### Adjusting strain along [001] under uniaxial stress to reach a specified band gap in WO3 (Cmcm)

For WO3 (Cmcm), the strain along [001] under uniaxial stress is varied until the band gap comes to 3.299 eV, within 0.020 eV. The calculations use PBE0@PBE in GPAW. All calculations start from structures previously relaxed with r2SCAN. The choice of setting is restricted to 0, +1.2, +2.4 and +3.6 %.

At 0 %, the result is 3.643 eV.

Too high at the extreme setting, so the next run moves inward. At +2.4 % the result is 3.293 eV.

That meets the target of 3.299 eV. Search complete.